We look for the strain along [110] under uniaxial stress that gives GaSb (I-4m2) a maximum zone-centre phonon frequency without LO shift of 151.47 cm⁻¹, within 0.40 cm⁻¹. Each run is a PET-MAD-S 1.6 calculation in UPET 0.3.1. You can run the calculation at -2.25, -1.5, -0.75 and 0 %, but at no other setting.

First we calculate at 0 %. This gives 143.39 cm⁻¹. The first run used the setting at one end of the range, and its value is too low. Only settings on one side are left. The next run uses −1.5 %. It gives 148.96 cm⁻¹. A linear estimate from the last two runs gives about −2.18 %. The nearest setting available is −2.25 %. There we get 151.69 cm⁻¹. This is within the tolerance, so the search ends.